The question was at which thickness of a film with (0001) faces the band gap of Ga2O3 (R-3c) came to 2.80 eV, within 0.01 eV. This was answered by PBEsol calculations in SIESTA 5.4.2. Settings available for the runs: 6.7, 9, 11.2 and 13.5 Å. Nothing in between could be run.

Started at 13.5 Å. Result: 2.77 eV. The result of the first run, made at an end of the range of settings, was too low. That left only the settings on one side. 11.2 Å was tried next and gave 2.80 eV. That met the target within the tolerance. The search was closed after two runs.